The task is to find, among 12 crystals that contain aluminium, a crystal with a minimum direct gap of 1.50 eV give or take 0.20 eV. We work through the candidates one by one, using G0W0@PBE in VASP. Before these calculations, all structures were relaxed with PBEsol.

For every candidate, the mean atomic mass is known in advance and listed below.

| candidate | mean atomic mass (u) |
|---|---|
| AlGaAsP (Pm) | 51 |
| SrZrAl2O6 (P4/mmm) | 33 |
| ScAl2BiO6 (R3) | 40 |
| ScAl3O6 (P-3m1) | 22 |
| AlB2As3 (I-4m2) | 46 |
| LaScAl2O6 (Fm-3m) | 33 |
| AlGa2SbP2 (Cm) | 58 |
| AlGaB2N4 (Cm) | 22 |
| Al2BP3 (P3m1) | 26 |
| Al5InAs6 (Pmm2) | 58 |
| GaAlSb2 (R3m) | 85 |
| GaAl3N4 (Pm) | 26 |

We can use what earlier results tell us about crystals that contain aluminium. In these, the ones with a higher mean atomic mass mostly have a smaller minimum direct gap, and this steers the search. Starting with LaScAl2O6, we find a minimum direct gap of 3.32 eV. That is too high, so next we take a crystal with a higher mean atomic mass: AlGaAsP, whose mean atomic mass is 51 u. It gives 1.95 eV. The value lies above the target, so we turn to AlGa2SbP2, whose mean atomic mass of 58 u is higher. It comes out at 1.49 eV. This crystal matches the target of 1.50 eV, so the search ends after three runs.